Calculations in VASP with PBEsol give the Debye temperature of one candidate at a time. The search covers 9 crystals of space group P6_3mc. The target is 470.1 K, within 10.0 K. We already have the mean atomic mass for all candidates:

\begin{tabular}{lr}
\hline
candidate & mean atomic mass (u) \\
\hline
CuTeCN & 54 \\
ZrSiC2 & 36 \\
NaSnAs & 72 \\
ZnHgSe2 & 106 \\
SiC & 20 \\
KSnSb & 93 \\
CaAlSbO & 51 \\
SnC & 65 \\
RbSnAs & 93 \\
\hline
\end{tabular}

Among crystals of space group P6_3mc, a higher mean atomic mass mostly goes with a lower Debye temperature. Earlier results show this. We use it to pick the next candidate.

For KSnSb, the first candidate, the calculation gives 176.8 K. This falls short. A lower mean atomic mass should help, so SnC is tried. Its mean atomic mass is 65 u, its result 473.7 K. This is within the tolerance. It is the crystal we were looking for.